The question is which of 11 crystals of space group Amm2 has a density of 13.0 g/cm³, within 0.2 g/cm³. I calculate the density for one candidate at a time with PBEsol in the unnamed code. The table lists the known mean atomic mass of each candidate.

| candidate | mean atomic mass (u) |
|---|---|
| W4Si7Ge | 83.72 |
| ScVPb2O6 | 60.63 |
| NbPb2BiO6 | 81.23 |
| WGeO5 | 48.07 |
| BaNb6O16 | 41.34 |
| LaDyNi2C4 | 58.35 |
| GaIn3As4 | 89.23 |
| Fe2SbAs | 77.09 |
| MoPbO5 | 54.73 |
| ScZrAgHg5 | 155.88 |
| NbInPb2O6 | 71.81 |

I guide the choice by a trend seen in earlier results for crystals of space group Amm2: those with a higher mean atomic mass mostly have a higher density.

The first candidate is WGeO5, which gives 6.4 g/cm³.

The value is below the target. I move to GaIn3As4, whose mean atomic mass is higher (89.23 u), and obtain 5.5 g/cm³.

The result for GaIn3As4 moved away from the target, against the rule of thumb. The mean atomic mass is clearly not all that counts. I continue the search. With the result below the target, I go to a higher mean atomic mass and calculate ScZrAgHg5 (155.88 u). It gives 12.9 g/cm³.

This crystal is the one I was looking for, so the search ends here.